At which pressure does the lattice parameter a of CaTi2Pb2 (P4/nmm) reach 4.4336 Å, within 0.0100 Å? This is answered with PBEsol calculations in VASP. Runs are available only at 0, 2, 4 and 8 GPa.

At 2 GPa the result is 4.3752 Å.

Pressure usually shortens the lattice parameters. With the value too low, the next run uses 0 GPa and gives 4.4383 Å.

The result lies within tolerance. Total: two runs.